Searching crystals of space group P-3m1 for a chosen net spin moment per atom

Which of 10 crystals of space group P-3m1 has a net spin moment per atom of 0.627 μB, within 0.060 μB? We calculate the net spin moment per atom for one candidate at a time, with PBEsol in FLEUR. We did not relax the structures again. They had been relaxed with PBE before.

The density of states near the Fermi level of every candidate is known from earlier calculations. Here they are.

```
candidate  DOS within 0.2 eV of the Fermi level (states/eV per atom)
MnPtTe2                                                        0.606
HfCrN2                                                         0.327
TiCrTe2                                                        0.646
TiCrO2                                                         0.812
Fe3Co2Ni                                                       1.242
MnFe3Co2                                                       0.946
YTiAl2O6                                                       0.283
TiCrS2                                                         0.790
TiCrSe2                                                        0.639
VCrAs2                                                         0.687
```

Earlier results hold a useful hint for crystals of space group P-3m1. Those with a higher density of states near the Fermi level tend to have a larger net spin moment per atom. So the density of states near the Fermi level guides the search.

The search begins with TiCrS2, which gives 0.835 μB. Too high. We need a lower density of states near the Fermi level, so we take VCrAs2 (0.687 states/eV per atom). It gives 0.840 μB. The rule of thumb did not work for VCrAs2. Its result lies further from the target. The density of states near the Fermi level is only part of the story. We go on. To lower the result, a crystal with a lower density of states near the Fermi level is taken: MnPtTe2 (0.606 states/eV per atom). Its result is 0.927 μB. The result for MnPtTe2 moved away from the target, against the rule of thumb. So the density of states near the Fermi level is not all that counts. We continue the search. Since the result is too high, HfCrN2 comes next. Its density of states near the Fermi level of 0.327 states/eV per atom is lower. The calculation gives 0.602 μB. This is the crystal we want. It took four runs to find it.